The task is to find, among 11 crystals that contain barium, one whose Young's modulus is 282.91 GPa within 8.00 GPa. Candidates are calculated one by one with PET-OMat-S, using UPET.

Values of the volume per atom, known from earlier calculations, are available for all candidates and are gathered below.

| candidate | structure | volume per atom (Å³) |
|---|---|---|
| Ba2CrCuF8 | Fmmm | 17.40 |
| BaCaLi2Sb2 | P-3m1 | 28.22 |
| Ba2Ca5 | C2/m | 47.74 |
| BaHfAs2 | R-3m | 26.96 |
| BaCaCd4Sb4 | P2/m | 31.66 |
| BaSrZrMnO6 | Pmmm | 13.46 |
| BaCaSi4 | P-3m1 | 23.49 |
| BaYSiH | P-6m2 | 25.24 |
| BaHfAl2O6 | P4/mmm | 10.71 |
| Ba2CeWS6 | P4/mmm | 26.13 |
| RbBa2PCl2 | P-6m2 | 36.83 |

For crystals that contain barium, earlier results link a larger volume per atom to a lower Young's modulus in most cases. The choice of the next candidate follows this rule. A first calculation, for Ba2Ca5, yields a Young's modulus of 14.90 GPa. Below the target as it is, this result calls for a crystal with a smaller volume per atom. The choice falls on BaSrZrMnO6, with 13.46 Å³, which gives 226.92 GPa. The result lies below the target. The next candidate therefore has a smaller volume per atom, namely BaHfAl2O6 at 10.71 Å³, and gives 285.37 GPa. Since this falls within the tolerance, the search is complete and this crystal is the answer.